Screening of crystals that contain selenium by density

Among 11 crystals that contain selenium, the one with a density of 7.786 g/cm³, within 0.050 g/cm³, is sought. The density is calculated with PBE in the unnamed code for one candidate at a time.

Before the search, the mean atomic mass of each candidate is already available, as shown in the following table.

```
candidate,structure,mean atomic mass (u)
K2Nb2Se3O3,R3m,54.9
Cd2TeSe,P-4m2,107.8
InCuSe2,I-42d,84.1
ZnCdSeS,P3m1,72.2
Cd3SeS2,P3m1,80.1
Pb4Te2SeS,Fmmm,149.4
Sc3BiSe2O4,Amm2,56.6
Al4AsPSe3,P-6m2,50.1
AlCuSe2,I-42d,62.1
Zn3Cd2Te3Se2,R3m,96.2
Sn3Se2S,Immm,91.0
```

In earlier results for crystals that contain selenium, the density is mostly higher when the mean atomic mass is higher. The selection of candidates is based on this.

As the first candidate, InCuSe2 is calculated, and its density comes out as 5.492 g/cm³. A higher mean atomic mass is sought in the next candidate because the last result lies below the target. This leads to Cd2TeSe, with 107.8 u, which gives 5.445 g/cm³. The result for Cd2TeSe moved away from the target, contrary to the rule of thumb, which shows that the mean atomic mass is not the only factor. The search is continued. A higher mean atomic mass is sought in the next candidate because the last result lies below the target. This leads to Pb4Te2SeS, with 149.4 u, which gives 7.764 g/cm³. The search ends here, since this crystal reaches the target of 7.786 g/cm³ within the tolerance after three runs.